## Finding the strain along [110] under uniaxial stress that gives Sr3Co2Cl2O5 (I4/mmm) a chosen volume per atom

The question is at which strain along [110] under uniaxial stress the volume per atom of Sr3Co2Cl2O5 (I4/mmm) reaches 14.84 Å³, within 0.01 Å³. Calculations with PBE+D3(BJ) in VASP answer it. Runs are available only at the following settings: -1.5, -0.75, 0, +0.75 and +1.5 %.

Starting at 0 % gives a value of 14.80 Å³. The value so far is too low. It is known that stretching a crystal usually gives it more volume. The next setting is chosen on the side this points to. That setting is +1.5 %. It gives 14.90 Å³. By a linear estimate, the target lies near +0.60 %. The next run uses +0.75 %, which is nearest. It gives 14.84 Å³. This value counts as a match for the target of 14.84 Å³. The search ends here.